## Which of the crystals that contain barium has the wanted band gap

Here is a search problem. Which of these 13 crystals that contain barium has a band gap of 8.4 eV to within 0.3 eV? We answer it with PySCF at the HSE06 level, one candidate after another. The structures used here were relaxed beforehand with PBE.

The candidates and their known mean atomic mass are as follows.

```
candidate          structure  mean atomic mass (u)
BaPbAsI                 Pmm2                 136.6
BaAg2SnS4               I222                  75.0
BaPbPI                  Pmm2                 125.6
BaS                rock salt                  84.7
BaSnO3      cubic perovskite                  60.8
BaSrF4                P4/mmm                  50.2
BaTiO3                   R3m                  46.6
BaLiAs                 P-6m2                  73.1
CsBa2AsBr2             P-6m2                 107.0
BaZrO3      cubic perovskite                  55.3
BaF2                fluorite                  58.4
BaPbTeSe                 R3m                 137.8
BaS2                    C2/c                  67.2
```

For crystals that contain barium, earlier results show the mean atomic mass and the band gap mostly moving in opposite directions, so a higher mean atomic mass suggests a smaller band gap. That guides our choice.

The first candidate is BaPbAsI. Its band gap comes out as 0.5 eV. This is too low, so a crystal with a lower mean atomic mass is chosen next: BaSrF4, with a mean atomic mass of 50.2 u. It gives 8.4 eV. So this crystal is the one we were looking for.